Crystals of space group P-4m2 and the search for a wanted degree of spin polarisation near the Fermi level

This section searches 15 crystals of space group P-4m2 for a degree of spin polarisation near the Fermi level of 33.4 %, with a tolerance of 3.0 %. We compute the degree of spin polarisation near the Fermi level of one candidate after another with r2SCAN+rVV10 in VASP. We take the crystal structures from relaxations carried out beforehand with PBEsol.

Before any calculation, we have the mean atomic mass of every candidate, as follows.

| candidate | mean atomic mass (u) |
|---|---|
| MnFeCo3Ni3 | 58.0 |
| AlFeCu3Pd3 | 74.1 |
| Li2VSe2 | 44.6 |
| Ca2FeMoSi2 | 48.0 |
| La2CoCuSb4 | 110.9 |
| CrCuTe2 | 92.7 |
| MnFeCo2Ni4 | 57.9 |
| Li2CrSe2 | 44.8 |
| MnFeNi3Pt3 | 109.0 |
| Fe2Co3Ni3 | 58.1 |
| FeCo3Ni3Pd | 64.4 |
| FeCo2Ni4Pt | 75.4 |
| FeCo2Ni4Pd | 64.4 |
| MnCoNi3Pd3 | 76.2 |
| MnFeNi3Pd3 | 75.8 |

The choice of the next candidate follows a trend seen in earlier results for crystals of space group P-4m2: a higher mean atomic mass mostly comes with a lower degree of spin polarisation near the Fermi level.

We take Li2VSe2 first and obtain a degree of spin polarisation near the Fermi level of 99.8 %.

This result is too high, so we turn to a crystal with a higher mean atomic mass: MnFeNi3Pt3, whose mean atomic mass is 109.0 u. It gives 35.1 %.

This crystal matches the target 33.4 % and ends the search after two runs.